Which of 12 germanium-doped crystals has a change in volume per atom of 1.075 %, to within 0.090 %? The change in volume per atom is calculated for one candidate at a time, with r2SCAN in the unnamed code. The table below lists the distance to the site's neighbours of every candidate, taken from earlier calculations.

| candidate | crystal structure | defect | mean distance to neighbours (Å) |
|---|---|---|---|
| Ir | fcc | Ge-doped, cell of 27 atoms | 2.711 |
| KInP2S7 | C2 | Ge-doped, cell of 33 atoms | 2.222 |
| MoN | P6_3/mmc | Ge-doped, cell of 32 atoms | 2.342 |
| Pd | fcc | Ge-doped, cell of 27 atoms | 2.735 |
| TaNb3Al12 | P2/m | Ge-doped, cell of 32 atoms | 2.823 |
| SiO2 | C2/c | Ge-doped, cell of 24 atoms | 1.727 |
| AlSb | zinc blende | Ge-doped, cell of 54 atoms | 2.731 |
| ThBi | Imma | Ge-doped, cell of 32 atoms | 3.426 |
| Cu | fcc | Ge-doped, cell of 27 atoms | 2.558 |
| Ga2In5As7 | R3m | Ge-doped, cell of 42 atoms | 2.569 |
| AlB2 | P6/mmm | Ge-doped, cell of 24 atoms | 2.457 |
| Ga7InP8 | I-4m2 | Ge-doped, cell of 32 atoms | 2.432 |

For germanium-doped crystals, previous calculations suggest that as the distance to the site's neighbours rises, the change in volume per atom tends to fall. We choose the next candidate on that basis.

We start with Ge-doped Ga2In5As7. Its change in volume per atom is calculated to be 0.729 %.

This is too low, so the next candidate should have a smaller distance to the site's neighbours: Ge-doped AlB2, with 2.457 Å. It gives 2.979 %.

A linear estimate from the last two results suggests a distance to the site's neighbours of about 2.552 Å. Among those left, Ge-doped Cu is nearest, with 2.558 Å. Its result is 1.094 %.

That is within the tolerance, so the search ends here after three runs.